We are looking among 8 films that contain magnesium for one with an ionisation energy of 6.28 eV, give or take 0.06 eV. Candidates are calculated one by one with revPBE+D3(BJ) in CP2K. The crystal structures had been relaxed beforehand with PBEsol.

From earlier calculations, the candidates have the following values of band gap:

| candidate | crystal structure | film | band gap (eV) |
|---|---|---|---|
| MgSiO3(100) | C2/m | 20.7 Å | 3.2 |
| CaMgSi(010) | Pnma | 8.8 Å | 0.3 |
| MgHg2SeS2(100) | I-4m2 | 8.4 Å | 1.2 |
| MgZnCd2S4(11-20) | P3m1 | 4.0 Å | 3.0 |
| MgZnO2(010) | Pmc2_1 | 16.8 Å | 1.7 |
| MgO(11-20) | wurtzite | 5.0 Å | 2.7 |
| Mg3H2Cl4(100) | I4/mmm | 3.6 Å | 4.5 |
| MgSnO3(0001) | R-3 | 9.4 Å | 3.1 |

Earlier work on films that contain magnesium gives a useful rule of thumb: larger band gap, mostly higher ionisation energy. That is what steers the next pick.

Our first run is on CaMgSi(010), which gives 3.43 eV. We fell short, so the next pick has a larger band gap. That is MgSiO3(100), with 3.2 eV, giving 6.42 eV. Linear estimate from the last two results: a band gap of about 3.1 eV. Among the candidates left, MgSnO3(0001) is closest (3.1 eV) and gives 6.28 eV. This crystal fits the requirement, which wraps up the search after three runs.